We now seek, among 8 crystals of two elements, a crystal with a longitudinal speed of sound of 4.3 km/s, allowing 0.1 km/s. The longitudinal speed of sound is obtained with CHGNet 0.3.0+D3(BJ) in the chgnet package for one candidate after another. Previous calculations provide the volume per atom for all candidates. They are shown in the table that follows.

```
candidate    structure  volume per atom (Å³)
GaAs       zinc blende                 22.38
AlSb       zinc blende                 28.79
CdTe       zinc blende                 34.66
HfSe2             Pa-3                 23.30
AlAs       zinc blende                 22.52
ZnTe            P6_222                 25.49
CdS        zinc blende                 25.31
MgTe         rock salt                 25.31
```

Earlier results for crystals of two elements show that those with a larger volume per atom mostly have a lower longitudinal speed of sound. This guides the choice of the next candidate. The search starts with CdTe. Its longitudinal speed of sound is 2.4 km/s. The result lies below the target. We therefore turn to a crystal with a smaller volume per atom, namely AlAs (22.52 Å³), and obtain 3.8 km/s. The value falls short, so we pick GaAs, whose volume per atom is smaller at 22.38 Å³. It yields 4.4 km/s. Since the result is within the tolerance, the search has found its crystal.